## Finding a crystal with a given elastic constant C44 among crystals of space group P3m1

For 10 crystals of space group P3m1, the aim was to find one with an elastic constant C44 of 83.7 GPa, within 3.0 GPa. The elastic constant C44 was obtained one candidate at a time, with PET-MAD-S 1.6 in UPET 0.3.1. Earlier calculations have already provided the volume per atom of every candidate. These values are listed here:

| candidate | volume per atom (Å³) |
|---|---|
| Al3CuPt | 15.4 |
| MgCd2AsP | 21.5 |
| MgHg2AsP | 22.0 |
| Al3CuIrMo3 | 15.6 |
| GeSn3C2 | 19.6 |
| GaIn2Sb3 | 33.0 |
| Al3In3PN5 | 14.3 |
| MgZn2AsP | 18.2 |
| AlGa4BN6 | 10.3 |
| MgHgS2 | 24.4 |

Earlier results for crystals of space group P3m1 show that those with a larger volume per atom mostly have a lower elastic constant C44, and this was used to guide the choice of candidates.

For GaIn2Sb3, the first candidate, the elastic constant C44 came out as 21.0 GPa. To bring the result up, GeSn3C2 was taken next, as its volume per atom of 19.6 Å³ is smaller. It gave 40.3 GPa. Too low, so the search moved to a smaller volume per atom, choosing AlGa4BN6 at 10.3 Å³. It gave 97.5 GPa. A linear estimate from the last two results places the target at a volume per atom of about 12.5 Å³. The nearest remaining candidate is Al3In3PN5, at 14.3 Å³, which gave 44.5 GPa. Based on the runs so far and the rule that guided them, a volume per atom between 10.3 Å³ and 14.3 Å³ would be required. None of the remaining candidates lies in that interval, so the search has been ended. AlGa4BN6 came closest, at 97.5 GPa.